This example searches 13 crystals of space group I4mm for a formation energy of -0.613 eV/atom, within 0.100 eV/atom. Using VASP with PBEsol, we calculate the candidates one by one. Each candidate's mean atomic mass is known in advance. The values are as follows.

\begin{tabular}{lr}
\hline
candidate & mean atomic mass (u) \\
\hline
Al8CoPtRh4Ru2 & 68 \\
Sc3Al3InN7 & 31 \\
NaTlNiF4 & 52 \\
Cu2AuPdSn2 & 111 \\
Sr3NbAlO7 & 41 \\
TaNbVC3 & 60 \\
HfMoS5 & 62 \\
La2Sc2SiPb & 101 \\
HfVCd & 114 \\
LaNdCrO4 & 57 \\
GePbTeO2 & 88 \\
Cs2SnI5Cl & 117 \\
Ba3ZrHfO7 & 66 \\
\hline
\end{tabular}

In earlier results for crystals of space group I4mm, the mean atomic mass and the formation energy have mostly risen together, so that a higher mean atomic mass usually means a higher formation energy. We follow this pattern when choosing the next candidate.

The search starts with GePbTeO2, which gives -0.762 eV/atom. That is too low, so the next candidate should have a higher mean atomic mass: Cu2AuPdSn2, at 111 u. It gives -0.214 eV/atom. Joining the last two results with a straight line points to a mean atomic mass near 94 u. The closest remaining candidate is La2Sc2SiPb, at 101 u, which yields -0.569 eV/atom. With this result the search ends: this crystal is the one that was looked for.